**Search over biaxial strain in the (010) plane for a target band gap of SnSiO4 (Cmmm)**

The aim is to find the biaxial strain in the (010) plane at which SnSiO4 (Cmmm) has a band gap of 1.935 eV to within 0.020 eV. Each run is a PBEsol calculation in FLEUR MaX-R8.1. Calculations are available only at 0, +0.5, +1 and +1.5 %.

Starting from +1 % gives 1.822 eV. The value is too low, but a single point gives no direction. At +1.5 % the result is 1.702 eV. A straight line through the last two runs reaches the target at about +0.53 %. The nearest available setting is +0.5 %, which gives 1.943 eV. This is within the tolerance, so the search ends after three runs.